The aim here is to find the biaxial strain in the (10-10) plane at which SiSn7 (P3m1) has a density of 5.25 g/cm³, to within 0.01 g/cm³. The runs were done with r2SCAN in the unnamed plane-wave code. Bear in mind that we can only look at -0.75, 0, +0.75 and +1.5 %, since those are the settings for which runs can be done here.

Starting from -0.75 %, the first result is 5.42 g/cm³.

The value so far is too high. Since stretching a crystal usually lowers its density, the next setting to try is +0.75 %, which gives 5.31 g/cm³.

A straight line through the last two runs reaches the target at about +1.57 %. The nearest available setting is +1.5 %, which gives 5.25 g/cm³.

That meets the target within the tolerance, which ends the search after three runs.